Finding a chosen elastic constant C11 among crystals with the wurtzite structure

Here we look for a crystal among 10 crystals with the wurtzite structure with an elastic constant C11 of 52.76 GPa, within 10.00 GPa, calculating the elastic constant C11 with SevenNet-0 in SevenNet candidate by candidate. Here are the candidates together with their formation energy, as found in earlier calculations.

| candidate | formation energy (eV/atom) |
|---|---|
| CdO | -1.0338 |
| BeTe | -0.3902 |
| ZnSe | -0.7204 |
| BeS | -1.0737 |
| SiGe | -0.0042 |
| WN | -0.2241 |
| BeO | -2.7719 |
| BeSe | -0.8122 |
| ZnO | -1.4720 |
| GeSn | 0.0369 |

Earlier results for crystals with the wurtzite structure show that those with a higher formation energy mostly have a lower elastic constant C11, which helps guide the choice. The first crystal calculated is ZnSe. Its elastic constant C11 is 88.97 GPa. Since the result is above the target, a crystal with a higher formation energy comes next. BeTe, at -0.3902 eV/atom, gives 78.51 GPa. That is above the target. Next comes WN, with a higher formation energy of -0.2241 eV/atom, and it gives 367.62 GPa. With WN, the result went the wrong way. The formation energy alone does not decide the outcome, and the search carries on. To bring the value down, a crystal with a higher formation energy is needed. GeSn, with a formation energy of 0.0369 eV/atom, gives 57.15 GPa. That matches 52.76 GPa within the tolerance, so this crystal is the one sought, found after four runs.